Let's find, for BN (zinc blende), the pressure at which the lattice parameter a is 3.5851 Å, allowing 0.0010 Å either way. The calculations are done with PET-MAD-S 1.6 in UPET 0.3.1. Before guessing, remember that the setting can only be 0, 2, 4 and 6 GPa, because those are the runs we are able to do.

The first run, at 0 GPa, gives 3.6048 Å. With the value too high, and given that pressure usually shortens the lattice parameters, the next setting to try is 4 GPa. It gives 3.5918 Å. Drawing a straight line through these two points, the target falls at roughly 6.1 GPa. We go to 6 GPa, the closest setting we can use, and get 3.5855 Å. Here the result is inside the tolerance, and the search is done after three runs.